Objective: a change in volume per atom of 8.99 % ± 0.20 % among 9 point defects in crystals that contain oxygen. Method: PET-OMAD-S+D3(BJ) in UPET 0.3.1, one candidate per run.

Starting point: distance to the site's neighbours per candidate, from earlier calculations.

```
candidate  crystal structure                      defect  mean distance to neighbours (Å)
Ta2O5                   C2/c  Au-doped, cell of 42 atoms                             1.98
Ba2TiSnO6               Amm2  Zr-doped, cell of 40 atoms                             2.06
K3TaO8                 I-42m  Rb-doped, cell of 24 atoms                             2.75
BaSrZr2O6               Imm2                     8.33% F                             2.19
CdMoTeO6             P-42_1m  Zn-doped, cell of 36 atoms                             2.00
KBi2SbO6                  R3   P-doped, cell of 40 atoms                             1.75
Sc2CdO4                  R3m  In-doped, cell of 28 atoms                             2.09
Bi2S2O                P4/nmm                      25% Te                             3.02
ZnGaNO                Pca2_1  Ti-doped, cell of 32 atoms                             1.90
```

For point defects in crystals that contain oxygen, earlier results link a larger distance to the site's neighbours to a mostly larger change in volume per atom. The next candidate is chosen on that basis.

1. Starting with In-doped Sc2CdO4, the calculated change in volume per atom is -0.28 %.
2. Since the result is below target, Bi2S2O with 25% Te is chosen for its larger distance to the site's neighbours of 3.02 Å. It gives 8.90 %.

The value agrees with 8.99 % within tolerance, which identifies this crystal as the one being searched for.